Here it is shown how one of 11 crystals of space group Cmmm can be found with a degree of spin polarisation near the Fermi level within 2 % of 63 %. Each calculation is made with LDA in Quantum ESPRESSO and covers a single candidate. For the relaxation of the crystal structures, which was done before these calculations, PBEsol had been used. The mean atomic mass of each candidate is already known and is listed in the following table.

\begin{tabular}{lr}
\hline
candidate & mean atomic mass (u) \\
\hline
Fe2PdPt & 103 \\
FeCo & 57 \\
Mn2Co2N & 48 \\
MnFe2Ni2Pt3 & 109 \\
MnNi2Pd2Pt3 & 121 \\
Co2NiPd & 71 \\
Fe4Co5Pd & 62 \\
MnCr2Ni2Pt3 & 108 \\
VFeO4 & 28 \\
Co2NiPt & 93 \\
NbVO4 & 35 \\
\hline
\end{tabular}

For crystals of space group Cmmm, the mean atomic mass and the degree of spin polarisation near the Fermi level have mostly moved in opposite directions in earlier results: a higher mean atomic mass went with a lower degree of spin polarisation near the Fermi level. The next candidate is chosen on this basis.

The search is started with NbVO4. Its degree of spin polarisation near the Fermi level comes out as 79 %. The value is too high. The next candidate is therefore FeCo, whose mean atomic mass of 57 u is higher, and 64 % is found for it. The crystal that was sought has thus been found.